The target is an effective electron mass of 0.27 mₑ, within 0.02 mₑ, among 13 crystals that contain aluminium. The effective electron mass is obtained for one candidate at a time from r2SCAN calculations in VASP.

The table below gives, for each candidate, the band gap from earlier calculations.

```
candidate,structure,band gap (eV)
Al3Ga2InP6,P31m,1.86
Al2In3Sb5,C2,0.79
La2YAl3O9,P4/mmm,3.76
AlGaO3,R-3c,3.74
Mg3Sc2Al3InO12,Cm,4.38
La2YAl3O9,Cmmm,3.78
AlIn5As3P3,Cm,0.76
Al7As3P4,R3m,1.56
LuScAlInO6,R3,4.23
Al2CS,P-4m2,0.80
Mg2AlCuTe4,I-42m,1.95
AlSbO3,cubic perovskite,1.44
TaNbAl2O8,C2,3.26
```

For crystals that contain aluminium, earlier results indicate that the effective electron mass is mostly larger where the band gap is larger. The choice of the next candidate follows this.

1. For AlGaO3, the first candidate, the calculated effective electron mass is 0.34 mₑ.
2. As the value exceeds the target, the next candidate is chosen with a smaller band gap. This is TaNbAl2O8 (3.26 eV), which yields 3.49 mₑ.
3. The value obtained for TaNbAl2O8 departs from the target rather than approaching it. This shows that the band gap is not the only relevant factor, and further candidates are considered. As the value exceeds the target, the next candidate is chosen with a smaller band gap. This is AlIn5As3P3 (0.76 eV), which yields 0.06 mₑ.
4. A straight line through the last two results puts the target at a band gap of about 0.91 eV. Of those left, Al2CS comes nearest (0.80 eV), and it gives 0.27 mₑ.

This identifies the crystal sought, after four runs.